### On locating a prescribed mean nearest-neighbour distance among crystals that contain titanium

The aim is to identify, among 12 crystals that contain titanium, one with a mean nearest-neighbour distance of 2.5316 Å within 0.0300 Å. The candidates are calculated one after the other with r2SCAN in the unnamed plane-wave code.

The table below lists the known mean atomic mass of each candidate.

| candidate | structure | mean atomic mass (u) |
|---|---|---|
| Zr4Ti4CuAg3 | I4mm | 78.6 |
| TiTaAlMo | P4mm | 87.9 |
| HfTiPb2O6 | P4mm | 73.7 |
| HfTiSi2Ge2 | F222 | 71.3 |
| ZrHfTi2N4 | C2/m | 52.7 |
| TiGe3 | I4/mmm | 66.4 |
| TiPd3 | Cu3Au type | 91.8 |
| Ba2TiSnO6 | Amm2 | 53.7 |
| ZrTi2WSi4 | I-4m2 | 60.4 |
| Ti2SiGe | C2/m | 49.1 |
| ZrTiC2 | P4/mmm | 40.8 |
| TiNbO4 | Pmn2_1 | 34.1 |

Earlier results for crystals that contain titanium show that those with a higher mean atomic mass mostly have a larger mean nearest-neighbour distance. This is used to guide the choice of candidates. The calculation is first performed for TiGe3, yielding a mean nearest-neighbour distance of 2.6966 Å. To lower the result, a crystal with a lower mean atomic mass is required, and Ba2TiSnO6, with 53.7 u, is selected. It gives 2.1263 Å. A linear estimate from the last two results puts the target at a mean atomic mass of about 62.7 u. The closest remaining candidate is ZrTi2WSi4 (60.4 u), for which 2.5389 Å is obtained. Since this value lies within the tolerance, the crystal is identified as the one that was sought, three runs having been made in all.